**A survey of crystals that contain hafnium for a prescribed maximum zone-centre phonon frequency without LO shift**

Among 10 crystals that contain hafnium, a crystal is sought with a maximum zone-centre phonon frequency without LO shift of 930.9 cm⁻¹, within a tolerance of 2.0 cm⁻¹. The maximum zone-centre phonon frequency without LO shift of each candidate is calculated in turn with PBE+D3(BJ), using VASP. The table below lists the mean nearest-neighbour distance of each candidate, taken from earlier calculations.

<table>
<tr><th>candidate</th><th>structure</th><th>mean nearest-neighbour distance (Å)</th></tr>
<tr><td>ZrHfSe3S</td><td>P3m1</td><td>2.63</td></tr>
<tr><td>Hf3TiS8</td><td>P2/m</td><td>2.49</td></tr>
<tr><td>HfZnAl2O6</td><td>P-3m1</td><td>1.89</td></tr>
<tr><td>HfTiSe3S</td><td>P3m1</td><td>2.56</td></tr>
<tr><td>HfSnS4</td><td>P-3m1</td><td>2.56</td></tr>
<tr><td>Hf3SeS5</td><td>P3m1</td><td>2.55</td></tr>
<tr><td>HfSnS4</td><td>P2/m</td><td>2.55</td></tr>
<tr><td>HfSnSe2S2</td><td>P3m1</td><td>2.61</td></tr>
<tr><td>Hf3PtS8</td><td>P2/m</td><td>2.49</td></tr>
<tr><td>HfSeS</td><td>P3m1</td><td>2.58</td></tr>
</table>

Earlier results for crystals that contain hafnium show that those with a larger mean nearest-neighbour distance mostly have a lower maximum zone-centre phonon frequency without LO shift, and this guides the choice of candidates. The first calculation, for HfSnSe2S2, gives a maximum zone-centre phonon frequency without LO shift of 327.2 cm⁻¹. Since the value falls short of the target, the next candidate should have a smaller mean nearest-neighbour distance. The choice falls on HfZnAl2O6 (1.89 Å), which gives 931.4 cm⁻¹. This identifies the crystal sought, and the search concludes after two runs.